# A target ionisation energy among films with (010) faces that contain oxygen

Among 8 films with (010) faces that contain oxygen, the aim is to find one with an ionisation energy of 3.2 eV, within 0.1 eV, by calculating the ionisation energy with PBE in SIESTA 5.4.2 for one candidate after another.

The table below summarises the mean nearest-neighbour distance of the candidates, known from earlier calculations.

| candidate | crystal structure | film | mean nearest-neighbour distance (Å) |
|---|---|---|---|
| BaSrCuO3(010) | Imm2 | 8.1 Å | 2.15 |
| Na2PtO2(010) | Immm | 4.6 Å | 2.14 |
| Sr2HfO4(010) | Pbam | 5.2 Å | 2.17 |
| Ba2LaTaO6(010) | C2/m | 9.1 Å | 2.17 |
| SnO2(010) | – | 12 Å, O at the surface | 2.06 |
| Ta2O5(010) | Cmmm | 6.5 Å | 1.94 |
| ZrHfO4(010) | Pmmn | 7.2 Å | 2.02 |
| BaSnO2(010) | P2_1/c | 10.9 Å | 2.26 |

For films with (010) faces that contain oxygen, earlier results indicate that the ionisation energy is mostly lower where the mean nearest-neighbour distance is larger. The search uses this as a guide. The first candidate is Ta2O5(010), and its ionisation energy comes out as 5.3 eV. That is too high, so a crystal with a larger mean nearest-neighbour distance comes next: ZrHfO4(010), whose mean nearest-neighbour distance is 2.02 Å. It gives 5.9 eV. Contrary to the rule of thumb, ZrHfO4(010) moved the result away from the target. The mean nearest-neighbour distance therefore does not decide everything, and the search continues. Next, because the value is too high, comes Sr2HfO4(010), whose mean nearest-neighbour distance of 2.17 Å is larger. Its result is 3.7 eV. Next, because the value is too high, comes BaSnO2(010), whose mean nearest-neighbour distance of 2.26 Å is larger. Its result is 3.1 eV. The crystal thus meets the target within the tolerance, and the search ended.